# Search over biaxial strain in the (100) plane for a chosen strain normal to the plane of Ti2AlGa (Cmmm)

A strain normal to the plane of 1.236 %, within 0.100 %, is targeted for Ti2AlGa (Cmmm) by varying the biaxial strain in the (100) plane. All runs were made in VASP with PBEsol. Calculations can be carried out at -1.5, -0.75, +0.75 and +1.5 % only.

The initial run was done at +1.5 % and yields −1.058 %. The value so far is too low. Since a crystal that is stretched in a plane usually gets thinner across it, the next run uses +0.75 %, which gives −0.533 %. From a straight line through the two most recent results, the target should be met near −1.78 %. The run was made at −1.5 %, the nearest possible setting, giving 1.193 %. That lies within the tolerance, and no further runs were needed.